Calculations with PBEsol in VASP 6.6.1 determine the pressure that brings the mean nearest-neighbour distance of TiCo2IrSi4 (Pm) to 2.3580 Å within 0.0020 Å. Calculations can be run at 0, 4, 8, 12 and 16 GPa and at no other settings.

At 0 GPa: 2.3964 Å. It is known that pressure usually brings the atoms closer together. With the value too high, this favours 4 GPa, which gives 2.3861 Å. By a straight line through the last two runs, the target lies at about 14.9 GPa. Run at 16 GPa, the nearest available: 2.3582 Å. That matches 2.3580 Å within tolerance, and the search stops here, after three runs.